For Rh (hcp), the pressure is sought at which the density comes to 12.05 g/cm³ (within 0.02 g/cm³). The runs use GFN1-xTB in tblite. Runs are possible only at the following settings: 0, 1.5, 3, 4.5 and 6 GPa.

A first run at 0 GPa yields 11.87 g/cm³. So far the value is too low, and pressure raises the density. Hence the next run uses 1.5 GPa. Result: 11.96 g/cm³.

By a straight line through the last two points, the target lies at about 3.0 GPa. 3 GPa is nearest and gives 12.05 g/cm³. The result is close enough to 12.05 g/cm³, and the search is complete after three runs.